Screening crystals that contain magnesium for a target volume per atom

One candidate at a time, the volume per atom of 11 crystals that contain magnesium is calculated with r2SCAN in VASP until one lies within 0.70 Å³ of 10.44 Å³.

Already known for all candidates, the mean atomic mass is listed below.

| candidate | structure | mean atomic mass (u) |
|---|---|---|
| MgZn2N2 | P-3m1 | 36.6 |
| MgZn2PbTe4 | P-4m2 | 109.1 |
| Mg2ZnCdO4 | P4mm | 36.3 |
| MgGe2SnO7 | C2 | 36.4 |
| MgZn3Cd4O8 | Pm | 49.9 |
| SrMgS2 | P4/mmm | 44.0 |
| MgCuBi | half-Heusler | 98.9 |
| MgGeSbAs | Ama2 | 73.4 |
| MgZn4S5 | R3m | 44.6 |
| Mg3Sn2As2O2 | I4/mmm | 54.7 |
| MgCu2S2 | P-4m2 | 43.1 |

For crystals that contain magnesium, earlier results point to a link: a higher mean atomic mass usually comes with a larger volume per atom. The search uses this as a guide. A first calculation, for MgCuBi, yields a volume per atom of 21.51 Å³. Since the result is above the target, the next candidate has a lower mean atomic mass. The choice is Mg3Sn2As2O2 (54.7 u), which gives 17.80 Å³. The value lies above the target, so the search turns to a lower mean atomic mass and takes Mg2ZnCdO4, at 36.3 u. This gives 10.59 Å³. With this result, the crystal sought has been found.